## Pressure required for a target transverse speed of sound in CdTe (wurtzite)

The question considered is which pressure brings the transverse speed of sound of CdTe (wurtzite) to 1.46 km/s, with a tolerance of 0.01 km/s. It is answered by PBEsol calculations in VASP. The search is restricted to the computed settings, namely 0, 1.5, 3 and 4.5 GPa.

A first calculation at 0 GPa gives 1.54 km/s. The search began at the end of the range of settings. That result exceeded the target, which leaves settings in only one direction. Accordingly, 1.5 GPa followed, with a result of 1.46 km/s. With this result the target of 1.46 km/s is met within the tolerance, and the search ends.